**Selecting from crystals that contain selenium a crystal of given mean nearest-neighbour distance**

To identify, among 11 crystals that contain selenium, a crystal with a mean nearest-neighbour distance of 3.0204 Å to within 0.0200 Å, PET-OMat-S calculations in UPET 0.3.1 are carried out for one candidate after another. The candidates, together with their mean atomic mass, already known, are set out below.

| candidate | structure | mean atomic mass (u) |
|---|---|---|
| Cd4Te2SeS | P3m1 | 101.98 |
| MgZnCd2Se2S2 | Fmm2 | 67.07 |
| Mg2SeS | Cm | 39.91 |
| Zn6SeS5 | P-4m2 | 52.63 |
| Pb6SeS5 | P-3m1 | 123.54 |
| Mg6CdTe4Se3 | R3m | 71.83 |
| Pd5Pt3Se8 | P1 | 109.32 |
| Sn4TeSe2S5 | Cm | 76.72 |
| MgZnSe2 | Imma | 61.91 |
| SiSe2 | P3_221 | 62.01 |
| Sn4TeSeS2 | C2/m | 93.19 |

Which candidate to try is decided with reference to crystals that contain selenium, for which earlier work shows that a higher mean atomic mass is mostly accompanied by a larger mean nearest-neighbour distance.

The first candidate is Cd4Te2SeS, whose mean nearest-neighbour distance comes out at 2.7053 Å. As the result falls short of the target, the next candidate should have a higher mean atomic mass. Pb6SeS5, with 123.54 u, yields 3.0131 Å. As the value lies within the tolerance of the target, this crystal is the one sought, found after two runs.